### Candidates among crystals of four elements for a wanted volume per atom

The question was which of these 10 crystals of four elements has a volume per atom of 16.417 Å³, give or take 0.300 Å³. I ran the candidates one by one with PBEsol in VASP 6.6.1.

These are the known mean atomic masses of the candidates:

| candidate | structure | mean atomic mass (u) |
|---|---|---|
| Ge2BiSbS5 | Cm | 71 |
| Ti2NbVO8 | Immm | 31 |
| Y2ScAlN4 | R3m | 38 |
| ScGaBN3 | Cm | 28 |
| YScAlN3 | Cmmm | 34 |
| GaInB2N4 | I-4 | 33 |
| ScGaCdC2 | P-4m2 | 50 |
| Sc6AlGaC2 | P4/mmm | 39 |
| GaAgSO | P3m1 | 56 |
| Mn3Cu3BiSb2 | P3m1 | 90 |

For crystals of four elements, earlier results show a clear trend. A higher mean atomic mass usually means a larger volume per atom. So I picked candidates with that in mind.

1. I started with Ti2NbVO8, which gave 10.569 Å³.
2. The value was too low, so the next candidate needed a higher mean atomic mass. GaAgSO has 56 u. Its result was 16.261 Å³.

This one fits, so I stopped here.